The question here is which of 16 crystals that contain manganese has a minimum optical phonon frequency of 183.9 cm⁻¹, within 8.0 cm⁻¹. The minimum optical phonon frequency was calculated with LDA in CP2K 2026.2, for one candidate at a time.

The table below lists the mean atomic mass of each candidate, which is already known.

```
candidate       structure  mean atomic mass (u)
CaMnPb             P4/nmm                   101
MnGa               P4/mmm                    62
MnCoS        half-Heusler                    49
MnSi2              I4/mmm                    37
MnCo2Ge           Heusler                    61
MnBi2Te2Se2          R-3m                   127
MnCo              WC type                    57
MnFe              WC type                    55
MnNiSb       half-Heusler                    78
CaMnZn             P4/nmm                    53
MnCoSe       half-Heusler                    64
MnZnTe2             P-3m1                    94
MnFeTe2             P-4m2                    91
MnI2            CdI2 type                   103
MnCoTe       half-Heusler                    80
MnPbI4               R-3m                   128
```

Earlier results for crystals that contain manganese show that those with a higher mean atomic mass mostly have a lower minimum optical phonon frequency. We use this to guide the choice of candidates.

For the first candidate, MnFeTe2, the calculation yields a minimum optical phonon frequency of 88.7 cm⁻¹. The result falls short of the target, which points to a crystal with a lower mean atomic mass. For MnGa, with 62 u, the value is 197.6 cm⁻¹. From the last two results, a straight line suggests a mean atomic mass of about 66 u. The nearest candidate still available is MnCoSe, with 64 u, and its result is 197.7 cm⁻¹. For MnCoSe, the value moved away from the target instead of toward it. Clearly the mean atomic mass is not the only factor, but the search goes on. Since the result is too high, we moved to a higher mean atomic mass and calculated MnNiSb (78 u), obtaining 190.6 cm⁻¹. This crystal is the one we were looking for, and the search ends here.